Problem: at which strain along [110] under uniaxial stress does the minimum direct gap of Ga5CuSe8 (P-42m) reach 0.511 eV, to within 0.005 eV? This is answered by calculations with PBEsol in GPAW. Calculations can only be run at the following settings: -3.6, -2.4, -1.2 and 0 %.

Run 1 at −2.4 %: 0.464 eV. Too low, but the direction cannot be judged from one point. A second run at −3.6 % gives 0.418 eV. Linearly, the target would lie at about −1.2 %. The closest setting available is −1.2 %. It gives 0.495 eV. Right direction, but not far enough. The next run, at 0 %, gives 0.512 eV. This is within the tolerance of the target, so the search ends here.